On the strain along [010] under uniaxial stress at which ZnCdSeS (Pmm2) attains a set volume per atom

The strain along [010] under uniaxial stress is to be found at which ZnCdSeS (Pmm2) has a volume per atom of 24.84 Å³, within 0.01 Å³. Calculations are done with CHGNet 0.3.0 in the chgnet package. Runs can be performed at the following settings only: 0, +1.2, +2.4 and +3.6 %.

First, 0 % is tried, giving 24.73 Å³. The value so far is too low. Since stretching a crystal usually gives it more volume, +2.4 % was run next. It gave 24.84 Å³. With this, the target of 24.84 Å³ is matched within the tolerance. The search ends here.